Searching among crystals that contain nickel for a crystal with a chosen maximum zone-centre phonon frequency without LO shift

The aim is to find which of 13 crystals that contain nickel has a maximum zone-centre phonon frequency without LO shift of 211.78 cm⁻¹, within 7.00 cm⁻¹, calculating one candidate at a time with PBEsol in VASP.

Earlier calculations already provide mean nearest-neighbour distance for all candidates, summarised in this table.

```
candidate      structure  mean nearest-neighbour distance (Å)
In3NiAg             P3m1                                2.688
Ni2Ge3             P-3m1                                2.452
Zn2Ni2SbAs          P4mm                                2.536
InNi2Sb           Pmn2_1                                2.559
Co3Ni             P4/mmm                                2.439
InNiSn      half-Heusler                                2.659
Ni2SiGe           P2_1/m                                2.292
Ni3Pb2Se2           R-3m                                2.438
Ti2Ni       antifluorite                                2.496
Al2NiCu            P-6m2                                2.478
Al3NiPtRh           P4mm                                2.541
NiRu3              P-6m2                                2.572
NiS            NiAs type                                2.340
```

For crystals that contain nickel, earlier results indicate that maximum zone-centre phonon frequency without LO shift mostly falls where mean nearest-neighbour distance is larger. The search uses this to pick candidates.

1. For the first candidate, Ni3Pb2Se2, the maximum zone-centre phonon frequency without LO shift comes out at 313.55 cm⁻¹.
2. Too high. Next is NiRu3, whose mean nearest-neighbour distance of 2.572 Å is larger, with a result of 284.54 cm⁻¹.
3. Since the result is too high, In3NiAg is chosen next for its larger mean nearest-neighbour distance of 2.688 Å, and it gives 205.30 cm⁻¹.

Being within the tolerance, this crystal concludes the search.